# The pressure at which SrCaZrHfO6 (F-43m) reaches a target volume per atom

The question here is which pressure gives SrCaZrHfO6 (F-43m) a volume per atom of 13.461 Å³, to within 0.040 Å³. Calculations with r2SCAN, run in VASP, are used to answer it. We can perform runs at 0, 3, 6 and 12 GPa, but at no other settings.

A first calculation at 0 GPa returns 13.888 Å³. The value so far is too high. Since pressure lowers the volume per atom, the next run moves to 6 GPa, which gives 13.449 Å³. That is within the tolerance, and no further run is needed. For reference, interpolating between the runs gives about 5.84 GPa as the setting for exactly 13.461 Å³.